For 8 crystals of space group Pm, the mean nearest-neighbour distance is computed candidate by candidate with MACE-MPA-0 in MACE until one reaches 2.5986 Å within 0.0300 Å.

The mean atomic mass of each candidate is known beforehand and listed below.

```
candidate     mean atomic mass (u)
Cs3RbPb4Br12                113.59
Co2NiPdGe4                   71.69
Sc2AlGaCd2O8                 38.53
Ta2W2Si7Ge                   83.23
ZrGe3O8                      36.43
FeNi3B4                      34.40
AlIn2BSb4                    94.31
Zn3HgTe2Se2                 101.23
```

Candidates are ordered using a trend found earlier for crystals of space group Pm, in which a higher mean atomic mass mostly goes with a larger mean nearest-neighbour distance.

1. The first calculation, for AlIn2BSb4, yields 2.5461 Å.
2. The result is too low. Next is a crystal with a higher mean atomic mass: Zn3HgTe2Se2, with 101.23 u. It gives 2.5763 Å.

This is the crystal that was sought, and the search ends.